We look for a crystal with a volume per atom of 18.233 Å³, allowing 0.400 Å³, among 12 crystals of two elements. One candidate at a time is calculated with LDA+U in the unnamed code.

The following table gives the known mean atomic mass of every candidate.

| candidate | mean atomic mass (u) |
|---|---|
| TiSe2 (P4_2/mnm) | 68.60 |
| Cu2O (Pn-3m) | 47.70 |
| LaGa3 (Cu3Au type) | 87.02 |
| CdO (rock salt) | 64.20 |
| YGa3 (Cu3Au type) | 74.52 |
| Al4O5 (Cmcm) | 20.88 |
| MgO (rock salt) | 20.15 |
| NdGa3 (Cu3Au type) | 88.35 |
| Ag2O (Pn-3m) | 77.25 |
| Li2O (Pn-3m) | 9.96 |
| TiS2 (P4_2/mnm) | 37.33 |
| TiO2 (P4_2/mnm) | 26.62 |

For crystals of two elements, previous results suggest a simple guide: where the mean atomic mass is higher, the volume per atom is mostly larger as well. The candidates are picked with this in mind. First calculated is TiO2, and the result is 10.196 Å³. The result falls short, and the next choice is YGa3, whose mean atomic mass of 74.52 u is higher. It yields 18.015 Å³. With this result the search is complete, and this is the crystal that was looked for.